Screening crystals of space group R3m to match a target maximum zone-centre phonon frequency without LO shift

Which of 12 crystals of space group R3m had a maximum zone-centre phonon frequency without LO shift of 299.08 cm⁻¹, within 20.00 cm⁻¹? To find out, we calculated the maximum zone-centre phonon frequency without LO shift of one candidate at a time, using SevenNet-0 in SevenNet 0.13.0.

We began by looking up the mean nearest-neighbour distance of each candidate, which earlier calculations had already provided. These values are collected here.

```
candidate	mean nearest-neighbour distance (Å)
In7Ni4Sb	2.662
GaIn6P7	2.534
ScAlO3	1.926
BaPbSeS	3.131
GeSn3TeS7	2.545
Ga2O3	1.966
Si3Sn	2.412
GaBSb2	2.385
Si3Ge2Sn2C3	2.130
ZnAlInO4	1.972
Cu3AgPt	2.592
LiGaSe2	2.405
```

We used a trend seen in earlier results for crystals of space group R3m: those with a larger mean nearest-neighbour distance mostly had a lower maximum zone-centre phonon frequency without LO shift. This guided which candidate we picked.

We started with Ga2O3. Its maximum zone-centre phonon frequency without LO shift was 640.29 cm⁻¹. The result was above the target. We therefore picked GaIn6P7, with a larger mean nearest-neighbour distance of 2.534 Å, and got 334.21 cm⁻¹. A straight line through the last two results gave about 2.599 Å for the mean nearest-neighbour distance we needed. The closest candidate still available was Cu3AgPt, at 2.592 Å, and it gave 228.44 cm⁻¹. Too low. We moved to a crystal with a smaller mean nearest-neighbour distance and chose GeSn3TeS7, at 2.545 Å. Its result was 293.80 cm⁻¹. The value lay within the tolerance, so this crystal was the one, and the search was complete after four runs.